Finding a target volume per atom among crystals that contain dysprosium

Which of 12 crystals that contain dysprosium has a volume per atom of 12.7 Å³, within 0.2 Å³? To find out, the volume per atom is calculated with PBE in VASP 6.6.1 for one candidate at a time. The known values of the mean atomic mass for all candidates are collected in the table below.

```
candidate     structure  mean atomic mass (u)
Dy2Tl3Ni6          R-3c                 117.3
DyBi2O4F         P4/mmm                  82.9
DyCoB4             Pbam                  44.1
Dy4Ni9Si5          R-3m                  73.3
Dy2ErCo13B2      P6/mmm                  71.1
La3Dy4Fe16        I-42m                  85.2
Dy5Mn4Co15B6     P6/mmm                  66.0
Dy4Ni4Ge5As2     I4/mmm                  93.2
Dy2TmNi4Si4        Immm                  76.5
Dy2MnZn3Cu6        P2/m                  79.8
DyGa3Co           Pm-3m                  86.1
DyVPt2             Pnma                 150.9
```

For crystals that contain dysprosium, earlier results indicate that the volume per atom is mostly larger where the mean atomic mass is higher. The choice of candidates follows this trend.

The search opens with DyVPt2, which gives 18.5 Å³. To bring the value down, the next candidate is DyGa3Co, with a lower mean atomic mass, namely 86.1 u. Its result is 16.8 Å³. Too high. Following the rule of thumb, we move to a lower mean atomic mass and calculate DyCoB4 (44.1 u), which gives 9.5 Å³. A linear estimate based on the last two points places the target at a mean atomic mass of roughly 62.5 u. We therefore calculate Dy5Mn4Co15B6, whose mean atomic mass of 66.0 u is closest, and obtain 12.2 Å³. Drawing a straight line through the last two results, we expect the target near a mean atomic mass of 70.1 u. The closest remaining candidate is Dy2ErCo13B2 (71.1 u), which yields 12.7 Å³. This is close enough to the target of 12.7 Å³, so this is the crystal we set out to find.